To find the strain along [0001] under uniaxial stress that gives GaIn3TeSe3 (P3m1) a minimum direct gap of 0.395 eV (within 0.010 eV), I ran a series of PBEsol+D3(BJ) calculations in GPAW. All structures used here come from an earlier relaxation with PBE+D3(BJ). Of all the settings one might want, only -1, 0, +1 and +2 % can actually be computed.

The first calculation is at +1 % and yields 0.327 eV. Too low so far. To see which way the value moves, a second run at 0 % is needed, and it gives 0.261 eV. The linear estimate from the last two runs is about +2.0 %. The nearest setting I can use is +2 %, and it gives 0.394 eV. This result is close enough to 0.395 eV, and the search ends after three runs.

Here are all the runs described above, in the order they were made:

```
strain (%)  minimum direct gap (eV)
1                             0.327
0                             0.261
2                             0.394
```